Suppose we need a crystal with a minimum direct gap of 0.478 eV, within 0.100 eV, and we have 12 crystals that contain phosphorus to choose from. The minimum direct gap is calculated with LDA in VASP, one candidate at a time. The table below lists the volume per atom of all candidates, taken from calculations done earlier.

| candidate | volume per atom (Å³) |
|---|---|
| Al2In2As3P (Pm) | 24.12 |
| MgSiP2 (Pna2_1) | 20.49 |
| GaAlP2 (R3m) | 19.91 |
| In3AsP2 (P6_3mc) | 25.66 |
| LiMgP (half-Heusler) | 17.25 |
| BP (wurtzite) | 11.38 |
| Pb3AsPO8 (R3m) | 13.39 |
| Ga7AsP6 (R3m) | 19.96 |
| GaPO4 (P3_121) | 12.31 |
| AlIn6P7 (I-4m2) | 24.08 |
| Al4Sb2AsP (I-4) | 24.73 |
| B2AsP (Pm) | 12.36 |

A helpful pattern comes from earlier results for crystals that contain phosphorus: when the volume per atom is larger, the minimum direct gap is mostly smaller. We use this to decide where to look.

Our first choice is BP. Its minimum direct gap turns out to be 2.729 eV. The result is too high. Following our rule, we turn to MgSiP2, which has a larger volume per atom of 20.49 Å³, and obtain 1.774 eV. This is too high, so we next try a crystal with a larger volume per atom: In3AsP2, whose volume per atom is 25.66 Å³. It gives 0.232 eV. From a linear estimate based on the last two results, the target lies at a volume per atom of about 24.84 Å³. Among those left, Al4Sb2AsP is nearest (24.73 Å³) and gives 1.114 eV. This is where the search finishes, and it finishes without finding the crystal we wanted. From what we have learned so far, and following the rule behind the search, its volume per atom ought to fall between 24.73 Å³ and 25.66 Å³. None of the remaining candidates has a volume per atom in that interval, so no further runs are needed. For reference, the best result came from In3AsP2, at 0.232 eV.